# Tuning the volume per atom of WMoN2 (P-3m1) by varying the biaxial strain in the (11-20) plane

Goal: the biaxial strain in the (11-20) plane at which WMoN2 (P-3m1) has a volume per atom of 10.27 Å³, within 0.02 Å³. Calculations with PET-OMAD-S in UPET 0.3.1. Only 0, +1, +2 and +3 % are available as settings.

Run 1, at 0 %, gives 9.89 Å³.

Stretching a crystal usually gives it more volume. With the value too low, this points to +2 %, which gives 10.14 Å³.

A straight line through the last two results points to about +3.0 %. +3 % is the nearest setting and gives 10.28 Å³.

That meets the target of 10.27 Å³ within tolerance after three runs. Search complete.